### How the pressure was adjusted to set the band gap of ZnSnO3 (R32)

For ZnSnO3 (R32), we looked for the pressure at which the band gap was 1.249 eV, give or take 0.009 eV. We ran PBEsol in VASP at one setting after another. We could only run calculations at 0, 2.5, 5 and 7.5 GPa, so we limited the search to these settings.

At 0 GPa, the first calculation gave 1.080 eV. We had started at one end of the range, and the result there was already too low. Because no setting lay further out on that side, the search could only continue in the other direction. The next run used 5 GPa and returned 1.199 eV.

A straight line through the last two runs reached the target at about 7.1 GPa. The nearest setting available was 7.5 GPa, which gave 1.253 eV. That result fell within the tolerance of the target, and we ended the search after three runs.

The following table summarizes each run described above, from the first to the last.

```
pressure (GPa)  band gap (eV)
0                       1.080
5                       1.199
7.5                     1.253
```